Goal: find the share of N replaced by C that brings the lattice parameter b of ZrHfN2 (C2/m) to 3.2155 Å, give or take 0.0010 Å. Method: PET-OMAD-S, code: UPET. The setup allows runs at 0, 6.25, 12.5 and 25 % and at nothing in between.

Our first setting is 0 %. It gives 3.1953 Å. With the first run at an end of the range and its value too low, there is just one side left to search. Next in line is 12.5 %, giving 3.2069 Å. The linear estimate from the two latest results is about 21.8 %. At 25 %, the nearest available setting, the result is 3.2161 Å. This is within the tolerance, and the search is complete after three runs.